## Matching a wanted band gap for B (R-3m) by adjusting the strain along [1-100] under uniaxial stress

Find the strain along [1-100] under uniaxial stress for which the band gap of B (R-3m) is 1.266 eV, to within 0.005 eV. The band gap comes from PBEsol calculations in GPAW. The available settings are -0.75, 0, +0.75 and +1.5 %. There are no runs at any other setting.

The first run is at 0 % and gives 1.315 eV.

+1.5 % next, since the result is too high and a single run shows no direction. It gives 1.370 eV.

A straight line through the last two runs reaches the target at about -1.34 %. The nearest available setting is -0.75 %, which gives 1.268 eV.

That meets the target of 1.266 eV within the tolerance, which ends the search.